# Worked example: tuning the mean nearest-neighbour distance of HfSnSe3S (P3m1) through the pressure

Problem: at which pressure does the mean nearest-neighbour distance of HfSnSe3S (P3m1) reach 2.6231 Å, within 0.0020 Å? We answer this with PET-OMat-S+D3(BJ) calculations in UPET. Calculations are available only at the following settings: 0, 1.5, 3 and 4.5 GPa.

At 0 GPa, the first result is 2.6544 Å. So far the result is too high. We know that pressure usually brings the atoms closer together. Following that, the next run uses 1.5 GPa and yields 2.6430 Å. From a linear estimate based on the last two results, the target lies near 4.1 GPa. At 4.5 GPa, the closest setting, the result is 2.6241 Å. This is within the tolerance, so the search ends.